A search among crystals of three elements for a prescribed density

Which of 14 crystals of three elements has a density of 1.80 g/cm³, to within 0.20 g/cm³? To answer this, candidates are calculated one after another with LDA in Quantum ESPRESSO 7.5.

For all candidates, the mean atomic mass is available in advance, as shown below.

| candidate | structure | mean atomic mass (u) |
|---|---|---|
| ScNbSe4 | P-6m2 | 75.62 |
| VWO4 | Cmmm | 49.80 |
| TiPdGe | half-Heusler | 75.64 |
| Al6NiCu | P-6m2 | 35.52 |
| MgZnSe2 | P3m1 | 61.91 |
| TaSF2 | P4/mmm | 62.75 |
| BaPbSe2 | P4/mmm | 125.62 |
| La3PbTe4 | Pm-3m | 141.79 |
| KLiS | half-Heusler | 26.03 |
| Zr3HfSe8 | P-3m1 | 90.33 |
| YInPd2 | Heusler | 104.14 |
| Hg3TeS2 | P3m1 | 132.25 |
| LaAlS3 | cubic perovskite | 52.41 |
| HgCdTe2 | P-4m2 | 142.05 |

The choice of candidates is guided by earlier results for crystals of three elements, in which a higher mean atomic mass mostly accompanies a higher density.

The search begins with HgCdTe2, which gives 7.09 g/cm³.

As the result exceeds the target, the next candidate should have a lower mean atomic mass. Al6NiCu, at 35.52 u, is chosen and yields 4.09 g/cm³.

Since the result is too high, the search moves to a lower mean atomic mass. The candidate KLiS, whose mean atomic mass is 26.03 u, gives 1.79 g/cm³.

The search among the crystals is therefore complete, with this crystal meeting the target of 1.80 g/cm³.